The 9 candidates are crystals that contain arsenic, and the aim is a Debye temperature of 341.32 K within 20.00 K. Calculations use rev-vdW-DF2 in VASP, one candidate per run.

The candidates and their volume per atom, taken from earlier calculations:

| candidate | structure | volume per atom (Å³) |
|---|---|---|
| AlGaSbAs | Pmm2 | 26.40 |
| AlBAsN | Amm2 | 16.46 |
| B3AsN2 | Cm | 10.55 |
| GaBAsN | Amm2 | 16.72 |
| As3P | R-3m | 20.87 |
| InBAsN | Amm2 | 19.79 |
| AsN | Cmc2_1 | 14.86 |
| As2O3 | Fd-3m | 16.32 |
| BAs | zinc blende | 13.88 |

Earlier results for crystals that contain arsenic show that those with a larger volume per atom mostly have a lower Debye temperature. This was used to guide the choice.

The first candidate is As2O3, with a Debye temperature of 214.34 K.

Below target, so the next candidate has a smaller volume per atom: BAs at 13.88 Å³, giving 669.21 K.

The last two results, joined by a straight line, point to a volume per atom of about 15.64 Å³. Nearest among those left is AsN (14.86 Å³), which gives 345.35 K.

This crystal matches the target, so the search is stopped. Total: three runs.